## A hunt through point defects in crystals that contain osmium for a target substitution energy

Which of 11 point defects in crystals that contain osmium has a substitution energy of 1.08 eV, within 0.10 eV? To find out, we calculate the substitution energy with PBEsol in VASP, one candidate at a time. Earlier calculations already give the change in volume per atom of each candidate, as listed below.

```
candidate,crystal structure,defect,change in volume (%)
ScOs2,P6_3/mmc,"Mg-doped, cell of 36 atoms",-0.17
ZrOsP,P-62m,"As-doped, cell of 27 atoms",0.98
SrCaOsH6,F-43m,"Ru-doped, cell of 36 atoms",-0.29
OsO2,P4_2/mnm,"P-doped, cell of 24 atoms",4.30
LiAgOs2O6,R32,"B-doped, cell of 40 atoms",1.31
OsB2,Pmmn,"Pt-doped, cell of 24 atoms",1.02
OsSe2,Pa-3,"Bi-doped, cell of 24 atoms",2.62
TaAlOs2,Heusler,"Ga-doped, cell of 32 atoms",0.07
OsSb2,Pnnm,"Ta-doped, cell of 24 atoms",1.88
YOs2,P6_3/mmc,"Gd-doped, cell of 36 atoms",0.08
Li2NbOsO6,R-3,"Bi-doped, cell of 40 atoms",2.26
```

Among point defects in crystals that contain osmium, a larger change in volume per atom has mostly gone together with a higher substitution energy in earlier results. That helps decide which candidate to try. The first candidate is Pt-doped OsB2, with a substitution energy of 1.63 eV. The result is above the target, so we turn to a crystal with a smaller change in volume per atom, namely As-doped ZrOsP (0.98 %), which gives 1.12 eV. That settles it: this crystal is the one we were after.